Search among crystals of three elements for a given effective electron mass

Which of 12 crystals of three elements has an effective electron mass of 0.45 mₑ, within 0.05 mₑ? Candidates are calculated one at a time with PW91 in SIESTA. All calculations use structures relaxed earlier with PBEsol.

Earlier calculations give the minimum direct gap of each candidate:

| candidate | minimum direct gap (eV) |
|---|---|
| Sr3AsN (Pnma) | 0.7 |
| Cd4HgTe5 (R3m) | 0.4 |
| Si3GeSn2 (I-4m2) | 0.3 |
| LaYO3 (P2_1/m) | 4.2 |
| ScGaN2 (R-3m) | 2.9 |
| Zr3SnO8 (R-3) | 3.5 |
| LaScO3 (P2_1/m) | 4.1 |
| ScInN2 (R-3m) | 2.5 |
| YNbO4 (P-42_1m) | 2.6 |
| Mg4ZnO5 (R-3m) | 3.5 |
| Ge3SnO8 (R-3) | 1.0 |
| AlGa2As3 (P3m1) | 0.7 |

Within crystals of three elements, candidates with a larger minimum direct gap have mostly shown a larger effective electron mass in earlier results, which directs the selection. First, Zr3SnO8 is calculated. Its effective electron mass is 0.85 mₑ. To lower the result, ScInN2 is tried, with a smaller minimum direct gap of 2.5 eV. It gives 0.69 mₑ. The last two results give a linear estimate of about 1.0 eV for the minimum direct gap, so Ge3SnO8, at 1.0 eV, is next. It gives 0.15 mₑ. After three runs, the search stops with no crystal found. The results and the guiding rule place the required minimum direct gap between 1.0 eV and 2.5 eV. None of the remaining candidates lies there, and the nearest value obtained is 0.69 mₑ, for ScInN2.